The target was a volume per atom of 12.429 Å³ for Sr2TiSnO6 (P4/mmm), with a tolerance of 0.030 Å³, and the setting to find was the pressure. All runs used PBEsol in VASP. The set of settings open to calculation was 0, 3, 6 and 9 GPa, and nothing else.

The starting point was 0 GPa, and the run there gave 12.624 Å³. With the result too high, I used the fact that pressure lowers the volume per atom to pick the side of the next step. 6 GPa gave 12.218 Å³. A linear estimate from the previous two points gave about 2.9 GPa. I ran the nearest available setting, 3 GPa, which gave 12.412 Å³. That matched the target of 12.429 Å³ within the tolerance, so I stopped.